We want the pressure that brings the density of Sn2Pb3O7 (I4/mmm) to 9.637 g/cm³, give or take 0.050 g/cm³. Calculations with SevenNet-l3i5, run in SevenNet, are used to find it. The set-up allows 0, 5, 10 and 15 GPa only, so any answer has to come from one of these.

First run at 0 GPa: 8.961 g/cm³. Current result too low. Physically, pressure raises the density. That points towards 5 GPa, which returns 9.307 g/cm³. Drawing a straight line through the last two points puts the target near 9.8 GPa. We run the nearest available setting, 10 GPa, and get 9.614 g/cm³. That is within the tolerance of the target, so the search stops here after three runs.